### Looking for the biaxial strain in the (0001) plane that gives K5AgS3 (P-62m) the wanted volume per atom

Task: tune the biaxial strain in the (0001) plane until K5AgS3 (P-62m) has a volume per atom of 31.452 Å³, within 0.200 Å³. All runs are PBEsol in VASP 6.6.1. The available settings are limited to -3, -1.5, 0, +1.5 and +3 %, and the answer must be sought among these.

Starting point +1.5 %, result 33.005 Å³. The value so far is too high. Since stretching a crystal usually gives it more volume, the next run uses 0 %, which gives 32.036 Å³. A straight line through the last two runs hits the target at about -0.9 %. The nearest available setting is -1.5 %, which gives 31.090 Å³. Between -1.5 % and 0 %, which sit next to each other among the available settings, the result passes through 31.452 Å³, but neither run lands within the tolerance. We keep -1.5 % as the closest, at 31.090 Å³. Drawing a straight line between the two gives about -0.9 % for the target.